### How to screen crystals of space group P4/mmm that contain oxygen for a target volume per atom

Using SevenNet-0 in SevenNet, we will calculate the volume per atom of 11 crystals of space group P4/mmm that contain oxygen one by one until we find one at 12.45 Å³, allowing a deviation of 0.10 Å³.

Before starting, here is the mean atomic mass of each candidate, which is already known.

| candidate | mean atomic mass (u) |
|---|---|
| BaZr3O6 | 50.7 |
| ZrSiGe2O6 | 36.1 |
| BaCaSn4Pb2O12 | 62.9 |
| Ce2AlRuO6 | 50.4 |
| MgCdO2 | 42.2 |
| Ba2TiRuO6 | 52.0 |
| ScNbPb2O6 | 64.8 |
| BaHfTi2O6 | 50.8 |
| Sr2TiCrO6 | 37.1 |
| LaLuAl2O6 | 46.4 |
| Sr2TiRuO6 | 42.0 |

Among crystals of space group P4/mmm that contain oxygen, those with a higher mean atomic mass have mostly shown a larger volume per atom in earlier results. That rule guides the choice here.

We begin with BaCaSn4Pb2O12. Its calculated volume per atom is 14.05 Å³. The value lies above the target. A crystal with a lower mean atomic mass is therefore next: BaZr3O6, whose mean atomic mass is 50.7 u. It gives 14.59 Å³. Here BaZr3O6 breaks the rule of thumb, since its result lies further from the target. This shows that mean atomic mass is not everything, so we keep searching. Because the result is too high, we choose ZrSiGe2O6, whose mean atomic mass of 36.1 u is lower. Its result is 12.22 Å³. A straight line through the last two results puts the target at a mean atomic mass of about 37.5 u. Among the crystals left, Sr2TiCrO6 comes nearest (37.1 u), and it gives 11.96 Å³. This time the rule of thumb did not hold: Sr2TiCrO6 took us further from the target. Clearly the mean atomic mass is not the only factor, so we go on. Because the result is too low, we choose Sr2TiRuO6, whose mean atomic mass of 42.0 u is higher. Its result is 12.39 Å³. This is the crystal we were looking for, so the search is finished.